Here the question is which of 12 crystals that contain barium reaches a formation energy of −2.28 eV/atom, within 0.10 eV/atom. We answer it by calculating one candidate after another with PBE in Quantum ESPRESSO.

Previous calculations fix the volume per atom of every candidate. The table below gathers these results.

```
candidate	volume per atom (Å³)
BaHfSnPbO6 (I-4)	14.317
BaSrZrTiO6 (Pm)	13.772
BaPbP (P-6m2)	32.724
BaCd2SeC (P3m1)	24.387
BaCaTi2O6 (P4/mmm)	12.323
Ba4BiP (Cmcm)	41.182
Ba2Sc2CuO6 (I4/mmm)	15.127
Ba3Mg2HgB3O9F3 (R3)	14.657
BaMgTeSe (R3m)	31.493
BaCaHf2O6 (I-42m)	14.044
Ba3Al3SiGe2H3 (R3)	21.559
BaSrTi2O6 (I4mm)	12.878
```

For crystals that contain barium, earlier results link a larger volume per atom to a higher formation energy in most cases, and the search relies on this link. For the first candidate, Ba4BiP, the calculation gives −0.75 eV/atom. Too high, so we pick a crystal with a smaller volume per atom. The choice is BaMgTeSe, at 31.493 Å³, which gives −1.38 eV/atom. From the last two results, a linear estimate places the target at a volume per atom of about 17.652 Å³. We choose Ba2Sc2CuO6, whose volume per atom of 15.127 Å³ is nearest, and obtain −2.37 eV/atom. This crystal fits the target of −2.28 eV/atom, and the search concludes after three runs in total.